The aim is to find the biaxial strain in the (0001) plane that brings the maximum atomic spin moment of FeNiPt (P3m1) to 2.612 μB within 0.006 μB, using LDA calculations performed in FLEUR MaX-R8.1. Before these calculations, all structures were relaxed with PBEsol. The available runs are restricted to the settings -2, -1, 0, +1 and +2 %.

The search starts at −1 %, where the result is 2.647 μB. The value is too high, but one run alone does not indicate the direction of change, so a second run follows at +1 %, giving 2.704 μB.

Drawing a straight line through the two most recent results gives about −2.2 % for the target. The run at −2 %, the nearest available setting, gives 2.616 μB. This lies within the tolerance, and the search is complete after three runs.

The runs described above are listed below in the order in which they were performed.

```
strain (%),max. spin moment of an atom (μB)
-1,2.647
1,2.704
-2,2.616
```